This protocol describes a search through 13 crystals of two elements for a maximum zone-centre phonon frequency without LO shift of 606 cm⁻¹, within 20 cm⁻¹. The candidates are calculated one by one with the unnamed code at the LDA+SOC level. We begin from values obtained in earlier calculations. The volume per atom of each candidate is shown below.

```
candidate             volume per atom (Å³)
MoC (zinc blende)                    12.32
TaPd (CsCl type)                     15.89
InP (zinc blende)                    24.70
ThAl2 (P6/mmm)                       22.29
ScSe (rock salt)                     19.04
SnC (zinc blende)                    15.57
ScS (rock salt)                      16.57
In2Pt (antifluorite)                 20.92
NbC (zinc blende)                    13.59
TiC (zinc blende)                    12.54
ScTe (rock salt)                     23.69
PtPb2 (fluorite)                     24.27
ScP (rock salt)                      17.57
```

For crystals of two elements, earlier results indicate that the maximum zone-centre phonon frequency without LO shift is mostly lower when the volume per atom is larger. The next candidate is chosen with this in mind. We start with ThAl2 and obtain a maximum zone-centre phonon frequency without LO shift of 401 cm⁻¹. We are below the target and go to a smaller volume per atom: the calculation for ScP, with a volume per atom of 17.57 Å³, yields 333 cm⁻¹. ScP does not follow the rule of thumb: its result lies further from the target. This shows that the volume per atom is not all that matters. The search continues. Since we are below the target, we move to a smaller volume per atom. MoC, at 12.32 Å³, gives 598 cm⁻¹. That meets the target of 606 cm⁻¹, so the search stops with this crystal.